One candidate at a time, r2SCAN calculations in the unnamed code give the minimum direct gap of 15 crystals of four elements until one reaches 3.41 eV, within 0.10 eV.

The mean nearest-neighbour distance of every candidate is known from earlier calculations and listed below.

| candidate | structure | mean nearest-neighbour distance (Å) |
|---|---|---|
| Zn3BeSeS3 | R3m | 2.2311 |
| InAsTeS2 | Imm2 | 2.4550 |
| YAlAsN | P3m1 | 2.1200 |
| MgHgTeSe | P3m1 | 2.6910 |
| Pb6TeSe3S2 | P2 | 2.9745 |
| ZrTiPb2O6 | Fm-3m | 2.1518 |
| Ga4GeSb2Se | I-42m | 2.5173 |
| KLaZr2O6 | Fm-3m | 2.2405 |
| Al4GaB7N12 | P3m1 | 1.6195 |
| MgTa2SiO8 | P2 | 1.8575 |
| AlInCu2O4 | C2/m | 1.8882 |
| CdAg2SnTe4 | I-42m | 2.7924 |
| CdHgSeS | Pmm2 | 2.5850 |
| BaSc2SnO6 | R32 | 2.0475 |
| YSc3InN5 | R3m | 2.2872 |

For crystals of four elements, a larger mean nearest-neighbour distance has mostly come with a smaller minimum direct gap in earlier results, and the choice uses this.

ZrTiPb2O6 comes first, with a minimum direct gap of 2.89 eV. The last result is below the target, so the search moves to a smaller mean nearest-neighbour distance. BaSc2SnO6, with 2.0475 Å, gives 1.86 eV. Against the tendency, BaSc2SnO6 landed further from the target. Clearly mean nearest-neighbour distance alone does not decide. To bring the value up, the next candidate has a smaller mean nearest-neighbour distance: Al4GaB7N12 (1.6195 Å). It returns 3.44 eV. The search ends here, after three runs. This crystal is the one sought.